**Target density for ZrTaSiC (R3m): a search over pressure**

Using UPET with PET-OMAD-S, the search determines the pressure at which the density of ZrTaSiC (R3m) equals 9.6 g/cm³, within a tolerance of 0.1 g/cm³. The available settings are 0, 4, 8 and 16 GPa, and runs at any other setting are not possible.

The first run, at 0 GPa, gives 8.8 g/cm³. The value obtained so far is too low. Because pressure raises the density, the search moves to 8 GPa, which gives 9.2 g/cm³. A straight line through the last two runs reaches the target at about 16.0 GPa. The nearest available setting is 16 GPa, which gives 9.6 g/cm³. The result is within the tolerance, so the workflow accepts it and stops the search.